## Screening crystals of space group P-6 for a target mean nearest-neighbour distance

We look for a crystal among 11 crystals of space group P-6 whose mean nearest-neighbour distance is 2.458 Å, to within 0.030 Å. Each candidate is calculated in turn with MACE-MPA-0, using MACE 0.3.16. Known values of the mean atomic mass for the candidates are collected in this table.

```
candidate    mean atomic mass (u)
Ti3Si3N8                     24.3
Pd3Pt3Si2Ge                 114.8
Ti3Pt3Si2Ge                  95.3
Ti2Ru2AsP                    67.3
Ta2AlN3                      71.8
Zr3Si3N8                     33.6
Ta3Ni3SiGe2                  99.1
Hf3Si3N8                     52.3
Sc3CuTeSeS3                  55.7
Mn3Co3SbAsP                  63.3
Ge3Sn3N8                     49.0
```

Among crystals of space group P-6, a higher mean atomic mass has mostly gone together with a larger mean nearest-neighbour distance in earlier results. The search uses this as a guide.

We start with Mn3Co3SbAsP, which gives 2.343 Å. This is too low, so a crystal with a higher mean atomic mass is next: Ta2AlN3, whose mean atomic mass is 71.8 u. It gives 2.073 Å. Contrary to the rule of thumb, Ta2AlN3 lies further from the target than before. So the mean atomic mass does not decide alone, and we go on. To bring the value up, we go to a higher mean atomic mass. The candidate Pd3Pt3Si2Ge, at 114.8 u, gives 2.497 Å. This is too high, so a crystal with a lower mean atomic mass is next: Ta3Ni3SiGe2, whose mean atomic mass is 99.1 u. It gives 2.439 Å. This crystal therefore meets the requirement, which completes the search.